At what share of Te replaced by Se does the volume per atom of PbTe (rock salt) come to 29.6 Å³, within 0.3 Å³? This is settled by calculations with VASP using r2SCAN. Calculations are available only at 0, 25, 50, 75 and 100 %, so the answer has to be drawn from these settings.

The opening run is made at 25 % and returns 33.6 Å³. Being too high, the value calls for a second run to find the direction, and at 75 % this yields 31.0 Å³. Since the change so far is in the right sense but too small, the calculation is repeated further along at 100 % and yields 29.5 Å³. As this result falls within the tolerance around the target of 29.6 Å³, the search stopped at this point.